**Which pressure gives ScVSbP (P6_3mc) the density I wanted**

At what pressure does ScVSbP (P6_3mc) reach a density of 5.52 g/cm³, within 0.04 g/cm³? I worked it out with PW91 calculations in VASP 6.6.1. Runs are only possible at 0, 5, 10, 15 and 20 GPa, so I'll stick to those.

I started at 10 GPa and got 5.98 g/cm³.
The current value is too high. I went to 5 GPa because pressure raises the density, and that run returned 5.75 g/cm³.
Linearly, the last two runs point to about 0.0 GPa. I used 0 GPa, the nearest available setting, which comes out at 5.50 g/cm³.
That falls inside the tolerance, and the search took three runs in total.